**On the choice of biaxial strain in the (001) plane that gives ZnTe (zinc blende) a desired mean nearest-neighbour distance**

We ask what biaxial strain in the (001) plane brings the mean nearest-neighbour distance of ZnTe (zinc blende) to 2.6160 Å, allowing a deviation of 0.0008 Å. The answer is sought through calculations with PBEsol in GPAW 26.7.0. Only the settings -1, -0.5, 0, +0.5 and +1 % are open to calculation, which means that the value in question has to be located within this fixed set.

A first calculation at 0 % yields 2.6214 Å. It is known that stretching a crystal usually moves its atoms apart. With the current value too high, this fixes the side on which the search must continue, and the run with −1 % returned 2.6138 Å. The last two runs, joined by a straight line, suggest that the target is reached at about −0.71 %. We therefore take −0.5 %, the nearest setting, and obtain 2.6176 Å. With −1 % and −0.5 % adjacent among the available settings and their results lying on opposite sides of 2.6160 Å, no setting remains that could satisfy the tolerance. The nearest result, 2.6176 Å, comes from −0.5 %. A linear estimate between the two suggests that the target would be met at about −0.71 %.